# In2AsN (P3m1): reaching a set strain normal to the plane by adjusting biaxial strain in the (0001) plane

For In2AsN (P3m1), I want to know at which biaxial strain in the (0001) plane the strain normal to the plane equals 0.6 % to within 0.1 %. I run UPET with PET-OMat-S at a series of settings to find out. Runs are possible only at -1.5, -0.75, +0.75 and +1.5 %, so the answer has to come from these settings.

My first calculation was at +1.5 %. The result is -1.2 %. The value so far was too low. Since a crystal that is stretched in a plane usually gets thinner across it, I moved to +0.75 %, on the side this points to, and obtained -0.6 %. From a straight line through the two most recent points, the target should be near -0.75 %. Running at -0.75 %, the closest available setting, gives 0.6 %. This meets the target within the tolerance, so I concluded the search after three runs.

Below is the full list of my runs up to this point, given in the order I ran them.

| strain (%) | normal strain (%) |
|---|---|
| 1.5 | -1.2 |
| 0.75 | -0.6 |
| -0.75 | 0.6 |